We used the unnamed code with r2SCAN to work out which strain along [0001] under uniaxial stress gave Cd (hcp) an electron mean free path at 300 K of 7.11 nm, allowing 0.20 nm either way. Only the settings -0.8, 0, +0.8 and +1.6 % are admissible for the calculations.

Our first try was at 0 %, which came out at 9.34 nm. The value so far was too high. One point could not tell us the direction, so a second run at +1.6 % was needed, and it gave 7.06 nm. This was close enough to 7.11 nm, so no further runs were needed.